We search 11 crystals of space group P6/mmm for one with a volume per atom of 34.9 Å³, within 1.0 Å³. One candidate at a time is calculated with PBE in the unnamed plane-wave code. We already know the mean atomic mass of each candidate. These values are listed here.

```
candidate,mean atomic mass (u)
AlP5,30
KSi2Sb3,77
NaS6,31
MgSe5,70
Cs5I2,131
Sr2Y,88
K3Zn2Bi,76
MgO,20
BiSbS4,76
WSi2C3,46
ScSi2,34
```

The choice is guided by earlier results for crystals of space group P6/mmm. In these, the crystals with a higher mean atomic mass mostly also have a larger volume per atom.

1. First, AlP5 is calculated. The result is a volume per atom of 21.7 Å³.
2. The value is short of the target, so a crystal with a higher mean atomic mass comes next. For WSi2C3, with 46 u, the result is 17.1 Å³.
3. The result for WSi2C3 moved away from the target, against the rule of thumb. So the mean atomic mass does not decide everything. The search continues. To raise the result, we choose a higher mean atomic mass. The candidate MgSe5 (70 u) gives 34.7 Å³.

This crystal meets the target of 34.9 Å³ within the tolerance. The search ends here, after three runs.